Among 12 films with (010) faces, we look for one with an ionisation energy of 6.499 eV, within 0.100 eV. The ionisation energy is calculated with PBE0@PBE in GPAW for one candidate after another. We did not relax the structures with the same method: that step had already been done with PBEsol.

Below is the band gap of each candidate, taken from earlier calculations.

| candidate | crystal structure | film | band gap (eV) |
|---|---|---|---|
| Al4AsP3(010) | Cm | 9.8 Å | 2.237 |
| AlGaB2N4(010) | Cm | 7.1 Å | 4.116 |
| SnSiO4(010) | Cmmm | 6.4 Å | 4.085 |
| Sr2ZnWO6(010) | P2_1/c | 8.4 Å | 4.889 |
| MgZn3O4(010) | Cm | 6.5 Å | 4.329 |
| BaCSNCl(010) | P2_1/m | 4.6 Å | 6.094 |
| Al3AsP2(010) | Imm2 | 17.6 Å | 2.256 |
| Rb2S(010) | Pnma | 7.6 Å | 2.944 |
| CsI3(010) | Pnma | 10.2 Å | 3.361 |
| CaZnF4(010) | Cmmm | 7.1 Å | 8.104 |
| GeSnO4(010) | Cmmm | 6.6 Å | 3.599 |
| BaCl2(010) | Pnma | 9.3 Å | 7.063 |

To choose the next candidate, we use a trend seen in earlier results for films with (010) faces: where the band gap is larger, the ionisation energy is mostly higher as well.

We begin with BaCl2(010), for which the calculation gives 8.054 eV.

The value lies above the target. Moving to a smaller band gap, we calculate Sr2ZnWO6(010), whose band gap is 4.889 eV, and get 7.527 eV.

Too high, then, and so the next candidate should have a smaller band gap. We take GeSnO4(010) (3.599 eV) and find 9.450 eV.

Here the rule of thumb fails: the result for GeSnO4(010) moved away from the target. The band gap alone does not fix the outcome, and we keep searching. Since we are above the target, we choose a crystal with a smaller band gap. Al4AsP3(010), at 2.237 eV, gives 6.413 eV.

This crystal meets the requirement, which completes the search.